## Locating the biaxial strain in the (010) plane at which Y3BiSe2O4 (Amm2) attains a given strain normal to the plane

At which biaxial strain in the (010) plane does the strain normal to the plane of Y3BiSe2O4 (Amm2) come to 0.28 %, within 0.06 %? This was determined from LDA calculations performed in CP2K. Runs are available at -1, -0.5, +0.5 and +1 % and at no other settings.

The search started at -1 %, where the value obtained was 0.56 %. The current result was too high, and given that a crystal that is stretched in a plane usually gets thinner across it, the appropriate next setting was -0.5 %. This run returned 0.28 %. With this value inside the tolerance, the search was concluded.